Which of 15 crystals of space group I-4 has a band gap of 3.09 eV, within 0.20 eV? To answer this, HSE06@PBE calculations are run in GPAW on one candidate after another. The crystal structures used here had been relaxed beforehand with PBE. For all candidates the mean atomic mass is available in advance, as shown below.

| candidate | mean atomic mass (u) |
|---|---|
| MgZnSiSnN4 | 36.6 |
| Ga2HgTe4 | 121.5 |
| Be2SiGeAs4 | 52.3 |
| ZnIn2Te4 | 115.1 |
| Li2ZnSnS4 | 40.8 |
| Al4As3PO16 | 25.8 |
| Al2CdS4 | 42.1 |
| ZnGaInTe4 | 108.6 |
| ZnGa2S4 | 47.6 |
| ZnCd2HgTe4 | 125.1 |
| AlPO4 | 20.3 |
| K2HgSiSe4 | 77.8 |
| SiGe5N8 | 35.9 |
| Sr2WMoO8 | 48.6 |
| MgZnCd2Te4 | 103.1 |

Earlier results suggest a useful rule for crystals of space group I-4: where the mean atomic mass is higher, the band gap is mostly smaller. The search followed this rule in choosing candidates.

Starting with MgZnCd2Te4, the calculated band gap is 1.82 eV. With the result too low, K2HgSiSe4 is chosen next for its lower mean atomic mass of 77.8 u. It gives 2.24 eV. A linear estimate from the two most recent results places the target near a mean atomic mass of 26.6 u. Among the crystals left, Al4As3PO16, with 25.8 u, is closest and yields 6.31 eV. The value exceeds the target, and the search therefore moves to a higher mean atomic mass. For Be2SiGeAs4, with a mean atomic mass of 52.3 u, the result is 1.13 eV. By a linear estimate from the last two runs, the target lies at a mean atomic mass of about 42.3 u. The calculation for the nearest remaining candidate, Al2CdS4 with 42.1 u, gives 3.74 eV. The last two results define a straight line that reaches the target at a mean atomic mass of about 44.6 u. Of the candidates not yet calculated, ZnGa2S4 (47.6 u) is closest, and its result is 3.19 eV. With this result the search is complete: this crystal is the one that was looked for, and it took six runs to find it.